### Finding a wanted volume per atom among crystals that contain indium

The task is to identify, from 14 crystals that contain indium, a crystal whose volume per atom equals 13.08 Å³ within 0.70 Å³. I proceed candidate by candidate, calculating the volume per atom with r2SCAN in the unnamed plane-wave code. To guide the search, I use the mean atomic mass, which is known for all candidates and given below.

| candidate | mean atomic mass (u) |
|---|---|
| Ga2InAsN2 (P3m1) | 59.5 |
| In3Co4Au (P-6m2) | 97.1 |
| InAg (C2/m) | 111.3 |
| AlIn5N6 (Pmm2) | 57.1 |
| In2O3 (R-3c) | 55.5 |
| Ga3In2As5 (I-4m2) | 81.3 |
| InTe (I4/mmm) | 121.2 |
| Ga7InAs8 (Pm) | 75.1 |
| AlGa2In2P5 (Cm) | 55.1 |
| In4CdAs4Se (R3m) | 95.0 |
| Ti3InN2 (P6_3/mmc) | 47.7 |
| Cs2InCuO2 (C2/m) | 79.4 |
| Ga2InBAs4 (P3m1) | 70.6 |
| Sc2AlGa4InO12 (P1) | 35.1 |

Earlier results for crystals that contain indium show that those with a higher mean atomic mass mostly have a larger volume per atom. I use this to guide the choice of the next candidate. A first calculation, for Ga2InBAs4, gives 21.84 Å³. As the value is too high, I went on to Ti3InN2, whose mean atomic mass of 47.7 u is lower. The calculation gives 12.67 Å³. That matches the target of 13.08 Å³, and the search among the crystals is complete.